The task is to find the thickness of a film with (100) faces that brings the ionisation energy of Si2CN4 (Aea2) to 7.465 eV, within 0.005 eV. Each run is a calculation with HSE06@PBE in GPAW. Each structure had first been relaxed with a different method, PBE. Only the settings 5.5, 8.3, 11.1 and 13.8 Å can be computed. Values between them are not available.

The first setting is 11.1 Å. It gives 7.452 eV.

The value is below the target. The direction to move is not yet known, so we try 13.8 Å. The result is 7.464 eV. The target of 7.465 eV is thus met. The search required two runs.